# Finding a wanted minimum direct gap among crystals that contain tin

I sought, among 13 crystals that contain tin, a crystal with a minimum direct gap of 1.940 eV within 0.100 eV. The minimum direct gap was computed with HSE06@PBE in GPAW 26.7.0, one candidate at a time. Before these calculations, I relaxed the structures with a different method, PBEsol. The table below gives the mean atomic mass of every candidate, which was known before the search began.

```
candidate                  mean atomic mass (u)
KSnSb (P6_3mc)                               93
SiSn3O8 (Pmmm)                               43
Na2SnSe3 (P-1)                               67
CaSnO3 (cubic perovskite)                    41
SiSn (zinc blende)                           73
MgCdSnO3 (P3m1)                              51
ZrHfSn2Pb4O12 (Amm2)                         76
ZnAl2SnN4 (Pm)                               37
HfSnTe4 (I-4)                               135
CdSnTe2 (P-4m2)                             122
SnSiO4 (P6_3mc)                              35
HfSnS4 (Imma)                                71
Hf3SnO8 (Immm)                               65
```

To choose among the candidates, I rely on a trend seen in earlier results for crystals that contain tin: where the mean atomic mass is higher, the minimum direct gap is mostly smaller.

The search starts with KSnSb. Its minimum direct gap is 0.698 eV.

Since the value falls short of the target, the next candidate should have a lower mean atomic mass. I chose Na2SnSe3 (67 u) and obtained 1.971 eV.

I stop here, since this crystal meets the target of 1.940 eV.